This report tracks a search: we vary the biaxial strain in the (001) plane for SnO2 (Pbcn) until its density reaches 6.90 g/cm³ within 0.01 g/cm³, calculating with rigid-ion Morse in LAMMPS. At present the workflow accepts just the settings 0, +0.8, +1.6 and +2.4 %.

Our first run uses 0 % and returns 7.04 g/cm³. The last run leaves the value too high. It is known that stretching a crystal usually lowers its density. Accordingly, the next run takes +0.8 %, giving 6.97 g/cm³.

Drawing a straight line through the last two results, we expect the target at about +1.60 %. The closest setting we can use is +1.6 %, which gives 6.90 g/cm³. This falls within the tolerance, which completes the search in three runs.

We list the runs from this report in the table below, keeping the order in which they were made.

```
strain (%),density (g/cm³)
0,7.04
0.8,6.97
1.6,6.90
```